## Biaxial strain in the (111) plane as a control on the mean nearest-neighbour distance of PbS (rock salt)

The study seeks the biaxial strain in the (111) plane at which PbS (rock salt) has a mean nearest-neighbour distance of 2.9968 Å, within 0.0020 Å. We run r2SCAN in GPAW to find it. Runs are available at -1.5, 0, +1.5 and +3 % and at no other setting.

We start at 0 % and obtain 2.9836 Å. The value so far is too low. Since stretching a crystal usually moves its atoms apart, the search moves to +1.5 %, which gives 2.9982 Å. With this the search reaches 2.9968 Å within the tolerance and stops.